At which share of S replaced by Te does the formation energy of W2MoSe2S4 (single layer) come to −0.34 eV/atom, to within 0.02 eV/atom? This question is addressed through revTPSS calculations carried out in VASP 6.6.1. The available settings are limited to 0, 25, 50, 75 and 100 %, and calculations at intermediate values are not possible.

The initial run was made at 100 % and produced −0.30 eV/atom. The first run used the setting at one end of the range, and its value came out too high. That leaves only the settings on one side, so 50 % is tried next. It gives −0.53 eV/atom.

The target lies between the results at 50 % and 100 %, so the next run was made at 75 %, which lies between them. It gave −0.40 eV/atom. Between the neighbouring settings 75 % and 100 % the result passes the target of −0.34 eV/atom, yet neither setting lies within the tolerance. The nearest result is that of 100 %, namely −0.30 eV/atom. Interpolating linearly, the target would be reached at roughly 90 %.